Which of 8 crystals that contain lithium has a minimum direct gap of 7.240 eV within 0.200 eV is determined by PBE calculations in CP2K 2026.2, one candidate at a time. Earlier calculations give the formation energy of each candidate, listed below.

| candidate | structure | formation energy (eV/atom) |
|---|---|---|
| Li3NbS4 | P-43m | −1.151 |
| Li2ScInI6 | Fm-3m | −0.954 |
| NaLi2F3 | Immm | −2.825 |
| LiTaO3 | P4/mbm | −2.725 |
| LiNiClO6 | P312 | −0.192 |
| NaLi2F3 | I4/mmm | −2.809 |
| KLiTa2O6 | Cmmm | −2.699 |
| RbLi6BiO6 | R-3m | −1.665 |

The choice is guided by earlier results for crystals that contain lithium: where the formation energy is higher, the minimum direct gap is mostly smaller.

The minimum direct gap of LiNiClO6, the first candidate, comes out as 1.184 eV.

Since the value falls short of the target, KLiTa2O6 follows, with a lower formation energy (−2.699 eV/atom) and a result of 2.279 eV.

To raise the result, NaLi2F3 (Immm) is chosen for its lower formation energy of −2.825 eV/atom. It gives 7.195 eV.

This crystal satisfies the target within tolerance and is the one sought.